Selecting from crystals that contain nitrogen by bulk modulus

One candidate at a time, calculations with GFN1-xTB in tblite determine the bulk modulus until one of 10 crystals that contain nitrogen gives 65.91 GPa within 7.00 GPa.

The table below lists the volume per atom for each candidate, taken from earlier calculations.

```
candidate         volume per atom (Å³)
ZrTi4N5 (R-3m)                    9.34
Ga2In2AsN3 (Pm)                  16.96
YGa3In2N6 (P31m)                 13.00
Si4GeSnN8 (R3m)                   9.49
B3PN2 (R32)                      11.98
B3SbAs2N2 (P3m1)                 12.12
B8P3N5 (Cm)                       8.10
B4As3N (P-43m)                   11.26
Al7As2P3N2 (Cm)                  18.40
Ti3CN2 (Cmcm)                     9.43
```

For crystals that contain nitrogen, earlier results link a larger volume per atom to a lower bulk modulus in most cases. The choice of the next candidate follows this trend.

Ga2In2AsN3 comes first and gives 76.50 GPa. Too high. A candidate with a larger volume per atom follows, namely Al7As2P3N2 at 18.40 Å³, and yields 70.17 GPa. The search ends with Al7As2P3N2, which gives 70.17 GPa and so meets the target of 65.91 GPa. It took two runs.